At which strain along [110] under uniaxial stress does Si (diamond) attain a transverse strain of 0.439 %, within 0.050 %? The question was addressed by a series of PET-OMat-S calculations in UPET 0.3.1. Calculations are available only at -2.4, -1.2, +1.2 and +2.4 %.

The first run, at -1.2 %, gave 0.224 %. It is known that a crystal that is stretched in one direction usually shrinks across it. Because the current value is too low, -2.4 % was chosen next, and it yielded 0.451 %. At -2.4 %, the result of 0.451 % satisfies the target of 0.439 %. In total, two runs were needed. Interpolation between the runs indicates that exactly 0.439 % would be reached at about -2.34 %.